Task: find the biaxial strain in the (11-20) plane at which the in-plane stress of BN (wurtzite) reaches -18.4 GPa, within 2.0 GPa. We answer this with vdW-DF-cx calculations in SIESTA 5.4.2. Only the settings -1.6, -0.8, +0.8 and +1.6 % can be used for the runs.

Run 1 is at +0.8 %. We get 8.2 GPa. The current value is too high. Because more stretching needs more tensile stress, the next setting is -0.8 %. This run gives -8.6 GPa.

A straight line through the last two runs reaches the target at about -1.73 %. The nearest available setting is -1.6 %. It gives -17.6 GPa. The run at -1.6 % gives -17.6 GPa. This is within the tolerance, so the search ends after three runs.